The search looks for the strain along [111] under uniaxial stress that brings the minimum direct gap of MgO (rock salt) to 5.458 eV within 0.010 eV, using rSCAN calculations in GPAW 26.7.0. Only the settings 0, +0.75, +1.5 and +2.25 % are available for runs.

Starting at 0 %, the result is 5.698 eV. The first run used an end of the available range and gave a value above the target. Only settings on one side remain, so +0.75 % is run next. It gives 5.620 eV. Drawing a straight line through the last two runs puts the target at about +2.31 %. The run at +2.25 %, nearest to it, gives 5.453 eV. The result lies within the tolerance of the target, and the search stops after three runs.